I wanted to find the biaxial strain in the (0001) plane at which GaN (wurtzite) had a strain normal to the plane of 0.92 %, to within 0.10 %, and ran Stillinger-Weber calculations in LAMMPS to find it. I was limited to runs at -2, -1, +1 and +2 %, so no intermediate settings were tried.

The first run, at −2 %, gave 1.35 %.

With the result too high, I used the fact that a crystal that is stretched in a plane usually gets thinner across it to pick the side of the next step. −1 % gave 0.67 %.

No setting hit the target. The results for −2 % and −1 %, which are neighbours among the available settings, bracketed 0.92 %, but neither was within the tolerance. The closest was −1 % at 0.67 %, and a straight line between the two results reaches the target at about −1.4 %.